Our task concerns YNbTe2Se2 (P-6m2). We look for the pressure at which its lattice parameter c is 11.8680 Å, within 0.0200 Å. The calculations use r2SCAN+D3(BJ) and run in GPAW 26.7.0. Only the following settings can be chosen for a run: 0, 2, 4, 6 and 8 GPa.

Let us start with 4 GPa. The result is 12.0211 Å. The current value is too high. Here the physics helps, since pressure usually shortens the lattice parameters. The next setting is therefore 6 GPa. It gives 11.9346 Å.

The last two runs define a straight line. That line hits the target near 7.5 GPa. We run at 8 GPa, the nearest setting, and obtain 11.8725 Å. This value lies within the tolerance. The search ends after three runs.